Tuning the mean nearest-neighbour distance of WMo (Cmmm) by shear strain between [100] and [001]

Task: find the shear strain between [100] and [001] at which WMo (Cmmm) has a mean nearest-neighbour distance of 2.68 Å ± 0.01 Å, using PBEsol in the unnamed code. You can run the calculation at 0, +1.5, +3 and +4.5 %, but at no other setting.

We start at +4.5 % and obtain 2.66 Å. The first run used an end setting of the range and its result was too low, so only settings on one side remain. The next is +1.5 %, which gives 2.70 Å.

The linear estimate from the last two runs is about +3.0 %, so the next run is at +3 %, the closest available setting: 2.68 Å. That meets the target 2.68 Å within the tolerance. Search complete after three runs.